The aim is to find the biaxial strain in the (010) plane that brings the density of Sc2Pt3Si2 (Pbam) to 10.434 g/cm³, with a tolerance of 0.020 g/cm³. Runs were done with PBE in VASP 6.6.1. Runs can only be performed at the following settings: 0, +0.75, +1.5 and +2.25 %.

The first run, at +0.75 %, gives 10.545 g/cm³. The value so far is too high. Since stretching a crystal usually lowers its density, the next run uses +2.25 %, which gives 10.341 g/cm³. A linear estimate from the last two runs puts the target at about +1.57 %. The closest setting available, +1.5 %, was used and gives 10.441 g/cm³. That lies within the tolerance, and no further runs were needed.

For reference, the complete set of runs is given below, in the order in which they were performed.

| strain (%) | density (g/cm³) |
|---|---|
| 0.75 | 10.545 |
| 2.25 | 10.341 |
| 1.5 | 10.441 |